Finding a target band gap within crystals that contain sulfur

We search 13 crystals that contain sulfur for one with a band gap of 2.00 eV to within 0.06 eV. Candidates are calculated one after another using r2SCAN+rVV10 in the unnamed plane-wave code. The crystal structures had been relaxed with r2SCAN before these calculations.

For all candidates, the mean atomic mass is known in advance, as given in the following table.

| candidate | mean atomic mass (u) |
|---|---|
| CdS (wurtzite) | 72 |
| Zn2Cd2HgS5 (R3m) | 72 |
| MnCd3S4 (Pmm2) | 65 |
| TlNi2S2 (I4/mmm) | 77 |
| Zn2CdTe2S (Cm) | 88 |
| ZnCd2Hg3Te3S3 (Cm) | 114 |
| Zn2CdHg3Se3S3 (P31m) | 98 |
| Ge8Te4SeS3 (R-3m) | 79 |
| Pb8Te4SeS3 (R-3m) | 146 |
| SnPbSeS (P4/mmm) | 109 |
| Zn2SeS (P3m1) | 60 |
| Zn5TeSeS3 (R3m) | 63 |
| Sn2Pb2TeSe2S (P4/mmm) | 121 |

For crystals that contain sulfur, earlier results indicate that the band gap is mostly smaller when the mean atomic mass is higher. The search makes use of this.

The search begins with Zn2Cd2HgS5. Its band gap is 1.01 eV.

The result lies below the target. Moving to a lower mean atomic mass, we calculate Zn2SeS (mean atomic mass 60 u) and find 2.01 eV.

No further crystals need to be examined, since this one meets the target within the tolerance.